You want to know what pressure brings the lattice parameter b of YAlInN3 (Imm2) to 4.62 Å, give or take 0.01 Å. I find out with PBEsol in GPAW. The available runs cover 0, 4, 8 and 16 GPa, with nothing in between.

The first result, at 16 GPa, is 4.53 Å. The value so far is too low. Since pressure usually shortens the lattice parameters, I move to 4 GPa, which gives 4.62 Å. That result is close enough to 4.62 Å, and the search ends after two runs.